Calculations with PBEsol in the unnamed code are used to determine the biaxial strain in the (110) plane at which the volume per atom of YSc4N5 (I4/m) equals 12.18 Å³, within 0.04 Å³. Calculations are available only at the following settings: -2, -1, 0, +1 and +2 %.

At 0 %, the first run yields 11.80 Å³. It is known that stretching a crystal usually gives it more volume. As the value was too low, the search moved to +2 %, and the result was 12.17 Å³. This lies within the tolerance of the target value, and the search ends here.